To find which of 13 crystals of space group Im-3m reaches a maximum atomic spin moment of 1.17 μB to within 0.10 μB, candidates were calculated in turn using PBE as implemented in FLEUR. The atomic positions and cell shapes had been optimized beforehand with PBEsol.

The candidates and their density of states near the Fermi level, as known from earlier calculations, are set out below.

| candidate | DOS within 0.2 eV of the Fermi level (states/eV per atom) |
|---|---|
| Mn3AlCo4 | 0.565 |
| Ti3Fe5 | 0.632 |
| Ti3Co5 | 1.415 |
| FeMo7 | 0.675 |
| Ti4Al3Ru | 1.323 |
| Fe7Co | 0.847 |
| Mn3AlIr4 | 0.644 |
| Ti3Ru5 | 0.895 |
| Fe7Ru | 1.010 |
| Mn3AlPt4 | 0.561 |
| Ni7Ru | 1.660 |
| Cu3Ru5 | 1.410 |
| Co7Ru | 1.387 |

For crystals of space group Im-3m, earlier calculations indicate that the maximum atomic spin moment is mostly smaller where the density of states near the Fermi level is higher. The search made use of this.

The search begins with FeMo7, which gives 2.10 μB.

The value being too high, the search turns to Fe7Ru, which has a higher density of states near the Fermi level (1.010 states/eV per atom). Its calculated value is 2.38 μB.

Against the general tendency, Fe7Ru lies further from the target, indicating that other factors besides the density of states near the Fermi level play a part. Since the value exceeds the target, the next candidate is Cu3Ru5, whose density of states near the Fermi level is higher at 1.410 states/eV per atom. Its result is 1.18 μB.

Its result meets the target of 1.17 μB within the tolerance, which identifies it as the crystal sought.